Tuning the density of Pb3O4 (Pbam) through the strain along [010] under uniaxial stress

The question is at which strain along [010] under uniaxial stress the density of Pb3O4 (Pbam) reaches 9.61 g/cm³, to within 0.01 g/cm³. Calculations with the unnamed code at the PBEsol level are used to answer it. Calculations are, however, available only at 0, +1.5, +3 and +4.5 %, so the answer must be drawn from these settings alone.

The first run, at 0 %, gives 9.79 g/cm³. It is known that stretching a crystal usually lowers its density. As the result obtained so far is too high, the search moves accordingly to +1.5 %, where the value is 9.70 g/cm³.

On a linear estimate, the target should be met at approximately +3.0 %. The closest setting on offer is +3 %, and there the result is 9.62 g/cm³. The result lies within the tolerance, so no further runs are needed.

A complete record of the runs, in the order made, is given in the table below.

```
strain (%),density (g/cm³)
0,9.79
1.5,9.70
3,9.62
```